Among 8 crystals that contain oxygen, one with a band gap of 0.65 eV, within 0.09 eV, was sought. Candidates were calculated one after another with LDA in CP2K 2026.2. All structures were taken from prior relaxations with PBE. The table below gives the known mean atomic mass of every candidate.

```
candidate,structure,mean atomic mass (u)
ScAlGa6O12,P1,34.1
TiFeBi2O6,Amm2,61.8
Ti2O,CdI2 type,37.2
YAlO3,R-3c,32.8
Ga2CO,P3m1,41.9
MgCd3O4,Cm,53.2
CrAgMoBiO8,I-4,49.4
CrBiO3,P4mm,61.8
```

The choice of candidates followed a trend seen in earlier results for crystals that contain oxygen: where the mean atomic mass was higher, the band gap was mostly smaller.

1. For TiFeBi2O6, the first candidate, the result was 0.00 eV.
2. Below target, so the search moved to a lower mean atomic mass: MgCd3O4 (53.2 u) gave 0.16 eV.
3. Since the value fell short of the target, CrAgMoBiO8 was chosen for its lower mean atomic mass of 49.4 u. Its result was 1.31 eV.

The search, aimed at 0.65 eV, stopped with no candidate left to try in the indicated range. The data collected and the rule guiding the search put the mean atomic mass of the wanted crystal between 49.4 u and 53.2 u. The closest value obtained was 0.16 eV, for MgCd3O4.